At what thickness of a film with (110) faces does the band gap of AlSb (zinc blende) reach 0.449 eV, within 0.010 eV? Calculations with PBEsol in GPAW 26.7.0 are used to answer this. Calculations are available at the following settings only: 6.5, 10.9, 15.2 and 19.6 Å.

At 6.5 Å, the starting point, the result is 0.000 eV. The search began at the end of the range. That first value was too low. So the remaining settings all lie on one side. Next comes 10.9 Å, which gives 0.448 eV. This falls within the tolerance of the target, so the search ends.